## Screening crystals that contain sulfur for a chosen maximum zone-centre phonon frequency without LO shift

The question is which of 11 crystals that contain sulfur has a maximum zone-centre phonon frequency without LO shift of 418.08 cm⁻¹ within 5.00 cm⁻¹. To answer it, we calculate the maximum zone-centre phonon frequency without LO shift with Stillinger-Weber in LAMMPS, taking the candidates one by one. The following table summarises the mean nearest-neighbour distance for all candidates, as obtained in earlier calculations.

| candidate | structure | mean nearest-neighbour distance (Å) |
|---|---|---|
| Hg6TeSe3S2 | C2 | 2.5870 |
| Hg5Se2S3 | I-4m2 | 2.5674 |
| Hg5Te2Se2S | Imm2 | 2.6471 |
| Zn4TeSe2S | P3m1 | 2.4491 |
| ZnCd6S7 | I-4m2 | 2.4899 |
| Zn5Cd2SeS6 | R3m | 2.3761 |
| Zn3Cd3TeSe3S2 | P31m | 2.4704 |
| Hg6TeSe3S2 | P3m1 | 2.5982 |
| Cd6SeS5 | P-4m2 | 2.5371 |
| Hg6TeSe4S | P3m1 | 2.6236 |
| Zn5Hg3S8 | P3m1 | 2.3708 |

Within crystals that contain sulfur, earlier results show that a lower maximum zone-centre phonon frequency without LO shift is mostly found together with a larger mean nearest-neighbour distance, and we let this guide the choice.

Beginning with Cd6SeS5, we find a maximum zone-centre phonon frequency without LO shift of 380.76 cm⁻¹. To raise the result, a candidate with a smaller mean nearest-neighbour distance is selected: Zn3Cd3TeSe3S2 (2.4704 Å), giving 418.50 cm⁻¹. The result lies close enough to the target of 418.08 cm⁻¹, and this crystal is therefore the one sought.